This section identifies which of 12 crystals of space group Pm reaches a minimum direct gap of 5.9 eV to within 0.2 eV. Each candidate is calculated in turn with G0W0@PBE in VASP 6.6.1. Structural relaxation had been carried out with PBE before the present calculations.

The candidates and their known mean atomic mass are as follows.

```
candidate,mean atomic mass (u)
ZrSi2GeO8,29
TaNbO5,51
GaIn2BN4,46
Al2Ga3InP6,47
RbNaH2O2,24
Li2H2SO,11
Ga3AlN4,37
YScAl2N4,30
ScAlGa2N4,33
ScAl3N4,23
Ge2TeS,76
Al3GaP2N2,30
```

For crystals of space group Pm, earlier results indicate that the minimum direct gap is mostly smaller where the mean atomic mass is higher. This trend guides the search.

1. The first candidate is Ga3AlN4, with a calculated minimum direct gap of 3.4 eV.
2. This is below the target, so a crystal with a lower mean atomic mass is next: Li2H2SO, with 11 u. It gives 5.8 eV.

With a result matching 5.9 eV, this crystal is the one sought, identified after two runs.